The question is at which biaxial strain in the (001) plane the volume per atom of SrMn7O12 (Im-3) reaches 9.74 Å³, within 0.02 Å³. I answered it with PBEsol calculations in VASP. The runs are limited to -3, -2, -1 and 0 %.

At 0 %, the first result is 9.96 Å³.

The current value is too high. The relevant fact here is that stretching a crystal usually gives it more volume. Following it, the next setting is -1 %. That run gives 9.84 Å³.

The linear estimate from the last two runs is about -1.8 %. I used -2 %, the closest setting, and got 9.73 Å³.

That is within the tolerance, so the search stops here.